The goal was to identify which of 13 crystals of space group Imm2 has a longitudinal speed of sound of 6.05 km/s to within 0.20 km/s. For this purpose, the longitudinal speed of sound was calculated with PET-OMat-S in UPET 0.3.1, one candidate after another.

Each candidate's mean atomic mass was known beforehand and is given in the table below.

```
candidate	mean atomic mass (u)
VWN2	65.7
SiGe7Sn2	77.4
NbVP2	51.4
Si4GeSn	50.6
AlGa4AsP4	50.5
MgHg2S3	86.9
Al5GaIn2As8	64.6
GeSn5C4	71.4
Nb2AsP	72.9
TaVC2	64.0
Si2Ge2SnC	55.4
InAu2Sb3	145.7
Al3PN2	23.3
```

Earlier results for crystals of space group Imm2 link a higher mean atomic mass to a lower longitudinal speed of sound in most cases, and this tendency served as a guide in choosing among them.

The first candidate, MgHg2S3, gives a longitudinal speed of sound of 3.63 km/s.

As the value lies below the target, the search continued with AlGa4AsP4, which has a lower mean atomic mass of 50.5 u and gives 5.89 km/s.

This candidate is accordingly the crystal in question, which brought the search to an end.